This search determined the pressure at which the density of CoNiTe2 (P-3m1) equalled 8.599 g/cm³ within 0.070 g/cm³, using PBE in Quantum ESPRESSO. Only the settings 0, 5, 10 and 20 GPa were open to calculation.

The first run, at 5 GPa, gave 8.813 g/cm³. It was known that pressure raises the density. As the value was too high, 0 GPa was chosen next, and it gave 8.453 g/cm³. Neither 0 GPa nor 5 GPa gave a result within the tolerance, although the two settings were neighbours and their results enclosed the target of 8.599 g/cm³. Of the two, 0 GPa was closer, with 8.453 g/cm³. The target would have been reached at about 2.0 GPa on a straight line between them.